# Searching crystals of space group P2 for a wanted effective electron mass

I looked for an effective electron mass of 0.50 mₑ, within 0.07 mₑ, among 10 crystals of space group P2. Each candidate was calculated in turn, using PBE in VASP. Earlier calculations give the band gap for each candidate:

| candidate | band gap (eV) |
|---|---|
| HfSiGeSe6 | 0.693 |
| LaYTa2O8 | 3.946 |
| SiGeTeS3 | 1.744 |
| SiGeCO6 | 4.226 |
| ZrHfGe2Se8 | 0.625 |
| HfSi2GeO8 | 3.399 |
| TiSiCO6 | 3.632 |
| Zr2TiSi3O12 | 4.115 |
| YSc2AlN4 | 0.665 |
| ZrSn3O8 | 2.099 |

The choice follows a trend seen for crystals of space group P2: where the band gap is larger, the effective electron mass is mostly larger too.

First up was LaYTa2O8. The result was 1.79 mₑ. The result was above the target. So I went to a smaller band gap and chose SiGeTeS3 (1.744 eV). That gave 0.81 mₑ. A linear estimate from the last two results points to a band gap near 1.047 eV. The closest remaining candidate is HfSiGeSe6 (0.693 eV). The result was 0.49 mₑ. This one fits, so I stopped here.